## Finding the biaxial strain in the (11-20) plane that gives Mn2SeS (R-3m) a wanted maximum atomic spin moment

At which biaxial strain in the (11-20) plane does the maximum atomic spin moment of Mn2SeS (R-3m) reach 3.88 μB, within 0.01 μB? This is answered with PBEsol calculations in VASP 6.6.1. The calculations are limited to 0, +1.2, +2.4 and +3.6 %, and no other settings are possible.

The first run, at 0 %, gives 3.83 μB. First run: extreme setting, value too low. Only the settings on one side remain, so +1.2 % comes next. Result: 3.88 μB. That is close enough to the target 3.88 μB, and the search ends after two runs.